**Searching crystals that contain iridium for a target density**

We are looking among 13 crystals that contain iridium for one with a density of 13.01 g/cm³, give or take 0.40 g/cm³. Candidates are calculated one by one with SevenNet-0 in SevenNet 0.13.0. Each candidate's mean atomic mass is known beforehand and is listed here.

| candidate | structure | mean atomic mass (u) |
|---|---|---|
| Ta2IrRuO8 | Cmmm | 65.27 |
| TiIrO4 | Cmmm | 50.68 |
| IrRu3 | Pmm2 | 123.86 |
| TaCo5IrMo | Amm2 | 95.47 |
| Ba2IrBiO6 | Fm-3m | 77.19 |
| Li2GaIr | F-43m | 68.96 |
| IrSn4 | Ccce | 133.41 |
| IrMo | Pmma | 144.09 |
| IrRu | P4/mmm | 146.64 |
| IrRu | C2/m | 146.64 |
| CuIrO3 | R-3c | 60.75 |
| TiAl2Ir | I-4m2 | 73.51 |
| CaMnIrP2 | I-4m2 | 69.84 |

Within crystals that contain iridium, the density is mostly higher when the mean atomic mass is higher, based on earlier results. We lean on that here.

1. The first candidate is CuIrO3, and its density comes out at 9.40 g/cm³.
2. That is too low, so we move to a crystal with a higher mean atomic mass: TaCo5IrMo, at 95.47 u. It gives 12.85 g/cm³.

That matches the target of 13.01 g/cm³, and the search ends with this crystal.